# The bulk modulus of crystals of two elements and a search for a chosen value

Among 8 crystals of two elements, I searched for the one whose bulk modulus is 78.0 GPa, with a tolerance of 6.0 GPa. I calculated the bulk modulus for each candidate in turn using r2SCAN in the unnamed plane-wave code.

The following table shows the volume per atom of the candidates, as known from earlier calculations.

```
candidate    structure  volume per atom (Å³)
W2N              P-31m                  12.3
LiAg7            Fm-3m                  17.0
VSi2            P6_222                  12.5
TlBr         rock salt                  37.3
TaNi3           I4/mmm                  12.0
V7Cu            I4/mmm                  13.0
CuS        zinc blende                  17.2
ThCo2      cubic Laves                  15.4
```

Among crystals of two elements, a larger volume per atom mostly goes with a lower bulk modulus, according to earlier results. This helped me decide which candidate to try. I began the search with VSi2 and obtained 188.9 GPa. This was too high, so I chose a crystal with a larger volume per atom next: CuS, whose volume per atom is 17.2 Å³. It gave 93.3 GPa. Since the result was above the target, I moved to a larger volume per atom and tried TlBr (37.3 Å³), which gave 19.4 GPa. In the end, the search gave no crystal in the range I needed. My results and the search rule placed the wanted volume per atom between 17.2 Å³ and 37.3 Å³, and none of the candidates still open to me has a value there. The nearest result I obtained belongs to CuS, with 93.3 GPa.